We want to find the strain along [11-20] under uniaxial stress at which the volume per atom of SiGe (P-6m2) reaches 21.53 Å³, within 0.02 Å³. To answer this, we run calculations with Tersoff in LAMMPS. The calculations are possible at -2, -1, 0, +1 and +2 % and at no other setting.

The first run, at 0 %, gives 21.28 Å³.

The current value is too low, and stretching a crystal usually gives it more volume. The next setting is therefore +2 %. It returns 21.53 Å³.

The result falls within the tolerance, so no further run is needed.